### Dependence of the transverse strain of V2GaC (P6_3/mmc) on strain along [1-100] under uniaxial stress

For V2GaC (P6_3/mmc), the strain along [1-100] under uniaxial stress was sought at which the transverse strain equalled -0.21 % to within 0.02 %. The transverse strain was calculated with PBEsol using the unnamed plane-wave code. Only the settings -1, -0.5, +0.5 and +1 % were accessible to the calculations.

A first calculation was carried out at -1 % and gave 0.23 %. The current value was too high, and because a crystal that is stretched in one direction usually shrinks across it, the search turned to the side this implied. At -0.5 % the result was 0.11 %. A straight line through the last two results reached the target at about +0.83 %. The nearest available setting was +1 %, which gave -0.22 %. This value satisfied the tolerance set for the target, and the search finished after three runs in total.